A search over the pressure for a wanted lattice parameter c of LuNbO4 (P-4m2)

Target: a lattice parameter c of 5.26 Å for LuNbO4 (P-4m2), within 0.01 Å, reached by adjusting the pressure. Method: PBE, in VASP. The possible settings for a run are limited to 0, 5, 10, 15 and 20 GPa, so the answer has to be found among these values.

Run 1 is made at 0 GPa. It gives 5.34 Å. The present result is too high, and pressure usually shortens the lattice parameters. This points to 10 GPa as the next setting. There the value comes out at 5.20 Å.

The last two runs, joined by a straight line, point to roughly 5.7 GPa. The closest setting that can be used is 5 GPa, and it yields 5.26 Å. The result lies close enough to the target of 5.26 Å, and the search stops after three runs.